The search covers 10 crystals that contain calcium, with the goal of a formation energy of -1.109 eV/atom to within 0.100 eV/atom. Candidates are calculated one by one with PBE as implemented in VASP 6.6.1. The table below lists the mean nearest-neighbour distance of each candidate, taken from earlier calculations.

```
candidate,structure,mean nearest-neighbour distance (Å)
BaCaTiNbO6,P4mm,2.1385
CaMnO3,I4/mcm,2.0020
SrCaNbFeO6,F-43m,2.1170
CaSi,rock salt,3.0308
Cs3Rb2Ca2As3,Imm2,3.4709
CaTiO3,I4/mcm,2.0589
CaHfTe3,Pnma,2.9368
Ca2ScNbO6,P4/mmm,2.1192
Ca2CdHgS4,P3m1,2.6192
CaLaBi2O6,Fm-3m,2.3845
```

The choice is guided by earlier results for crystals that contain calcium, in which a larger mean nearest-neighbour distance was mostly accompanied by a higher formation energy.

The first calculation is made for SrCaNbFeO6 and yields -2.481 eV/atom. This is too low, so the next candidate should have a larger mean nearest-neighbour distance: Ca2CdHgS4, with 2.6192 Å. It gives -1.113 eV/atom. This crystal meets the target of -1.109 eV/atom within the tolerance, and the search ends after two runs.